For AlRu (CsCl type), we look for the shear strain between [110] and [001] that gives a mean nearest-neighbour distance of 2.551 Å, accepting a deviation of 0.003 Å. The runs are done with CP2K at the PBEsol level. In this protocol, the allowed settings are fixed to 0, +1.5, +3 and +4.5 %. Intermediate settings cannot be run.

The starting point is +1.5 %, with a result of 2.571 Å. This is too high, and one point alone does not tell us which way to move. The second run, at +3 %, gives 2.552 Å. That is close enough to the target, and no further run is needed.